Strain along [0001] under uniaxial stress as a handle on the volume per atom of VCo2MoP4 (P-6m2)

We look for the strain along [0001] under uniaxial stress that gives VCo2MoP4 (P-6m2) a volume per atom of 12.765 Å³, within 0.010 Å³, using MACE-MPA-0 calculations in MACE 0.3.16. Keep in mind that calculations are possible at -1.5, 0, +1.5 and +3 % only.

We start at 0 % and obtain 12.610 Å³.
So far the result is too low, and it is known that stretching a crystal usually gives it more volume. The search therefore continues with +3 % and obtains 12.768 Å³.
That is close enough to 12.765 Å³ to lie within the tolerance, so the search stops after two runs.
An interpolated setting for exactly 12.765 Å³ would be about +2.94 %.